**Finding the strain along [001] under uniaxial stress at which AlAgSe2 (I-42d) reaches a chosen transverse strain**

To see at which strain along [001] under uniaxial stress AlAgSe2 (I-42d) attains a transverse strain of -0.36 %, within 0.04 %, we run a sequence of calculations with MACE-MPA-0 in MACE. The calculations are limited to a fixed set of settings, namely -1, -0.5, +0.5 and +1 %, and no values in between are available.

The first calculation is done at +0.5 %. It gives -0.18 %.
The value so far is too high. Since a crystal that is stretched in one direction usually shrinks across it, the next setting should lie on the side this indicates, and so we take +1 %, which gives -0.37 %.
That meets the tolerance, and we can stop after two runs.
If we interpolate between the runs, the value of exactly -0.36 % falls near +0.974 %.